### Locating the share of Zn replaced by Cd at which ZnO (zinc blende) reaches a set mean nearest-neighbour distance

Using SIESTA 5.4.2 with AM05, we vary the share of Zn replaced by Cd for ZnO (zinc blende) until its mean nearest-neighbour distance comes to 2.006 Å, within 0.004 Å. The setting can take the values 0, 25, 50 and 75 %, and runs at intermediate settings are not possible.

We start at 75 % and obtain 2.057 Å. Run one was made at the edge of the available settings. Its value was too high, which leaves settings on one side only. Setting 50 % comes next and gives 2.032 Å.

From the last two runs, a linear estimate gives 24 %. At 25 %, the closest available setting, the result is 2.004 Å. This is within the tolerance, so the search stops here.

All runs so far are collected below in the order they were carried out.

| share replaced (%) | mean nearest-neighbour distance (Å) |
|---|---|
| 75 | 2.057 |
| 50 | 2.032 |
| 25 | 2.004 |